**Finding the biaxial strain in the (001) plane that gives GaInSbAs (Pmm2) the wanted mean nearest-neighbour distance**

Here's a search for the biaxial strain in the (001) plane at which GaInSbAs (Pmm2) has a mean nearest-neighbour distance of 2.607 Å (tolerance 0.003 Å). All runs are PET-MAD-S 1.6, done in UPET 0.3.1. The calculations can only be done at -2.4, -1.2, 0, +1.2 and +2.4 %. Any answer has to come from that set.

First run: −2.4 %, giving 2.562 Å. The current value is too low, and stretching a crystal usually moves its atoms apart. That makes 0 % the sensible next step. It gave 2.586 Å. The linear estimate from the last two runs is about +2.1 %. I used the nearest available setting, +2.4 %, and got 2.612 Å. With the target bracketed by 0 % and +2.4 %, the next setting is +1.2 %, between them. That gives 2.599 Å. That's where the search stops, with no setting inside the tolerance. The target, 2.607 Å, lies between what +1.2 % and +2.4 % give, and those two are neighbours. +2.4 % is the closer of the pair at 2.612 Å, and linear interpolation puts the crossing near +1.9 %.